**Tuning the work function of Ag (hcp) by thickness of a film with (0001) faces**

At which thickness of a film with (0001) faces does the work function of Ag (hcp) reach 4.415 eV, within 0.008 eV? Calculations with r2SCAN in VASP 6.6.1 answer the question. Before these calculations, the structures were relaxed with a different method, PBE. Calculations are available only at 7.2, 9.6, 12 and 14.4 Å.

At 14.4 Å, the first calculation gives 4.376 eV. The search began at the end of the range of settings, where the result came out too low. This leaves settings on one side only. With 12 Å the calculation gives 4.390 eV. Going further in the same direction, the next run is at 9.6 Å, which gives 4.411 eV. That is close enough to the target of 4.415 eV, and the search stops here.